Using the unnamed code with HSE06, formation energy is calculated candidate by candidate to find which of 8 crystals that contain aluminium reaches −0.1843 eV/atom within 0.0400 eV/atom. As a starting point, the table below gives the mean nearest-neighbour distance of each candidate from earlier calculations.

```
candidate,structure,mean nearest-neighbour distance (Å)
Zn3Al3SbAs2Se3,Cm,2.4618
AlCu3,Cu3Au type,2.6038
ScAlCu2SeS3,P1,2.3198
AlHg2,I4/mmm,3.0028
AlAgO2,R-3m,1.9658
AlGaIn2S4,I-42m,2.4678
AlAg,P2_1/m,2.7046
Al8Ag3Au4Pt,P1,2.5932
```

Guided by earlier results for crystals that contain aluminium, in which a larger mean nearest-neighbour distance mostly accompanies a higher formation energy, the search picks candidates accordingly.

Starting with AlAg yields −0.0409 eV/atom. A smaller mean nearest-neighbour distance is needed, and AlCu3 (2.6038 Å) is calculated next, returning −0.1868 eV/atom. This identifies the crystal sought, which concludes the search.